We seek, among 15 crystals that contain molybdenum, a crystal whose minimum direct gap equals 1.816 eV to within 0.030 eV, calculating the minimum direct gap of each candidate in turn with CP2K using PBEsol. The geometries entering these calculations stem from an earlier relaxation with PBE+D3(BJ). The following table records the mean atomic mass, already known for every candidate.

| candidate | structure | mean atomic mass (u) |
|---|---|---|
| W2MoS6 | Cm | 73 |
| W3MoSe8 | P-6m2 | 107 |
| MoSeS | P-6m2 | 69 |
| WMoTe2S2 | Cm | 100 |
| W3MoS8 | Imm2 | 75 |
| WMoSe4 | Pmmn | 99 |
| W2Mo2Se5S3 | P3m1 | 88 |
| WMoSe2S2 | P3m1 | 84 |
| WMoSeS3 | P3m1 | 76 |
| WMoS4 | P-6m2 | 68 |
| WMo2S6 | P3m1 | 63 |
| MoTeSe | R3m | 101 |
| MoSeS | P6_3mc | 69 |
| MoS2 | R3m | 53 |
| WMoSe2S2 | P-6m2 | 84 |

Earlier results for crystals that contain molybdenum show that those with a higher mean atomic mass mostly have a smaller minimum direct gap, and this trend guided the choice of candidates.

WMoSe2S2 (P3m1) is taken as the first candidate and yields 1.480 eV.

Since the target is undershot, the next candidate is WMoS4, whose mean atomic mass is lower at 68 u, and it returns 1.562 eV.

The value lies below the target, which points to a candidate whose mean atomic mass is lower. For MoS2, with 53 u, the result is 1.797 eV.

The crystal thus satisfies the requirement, and the search concluded after three runs.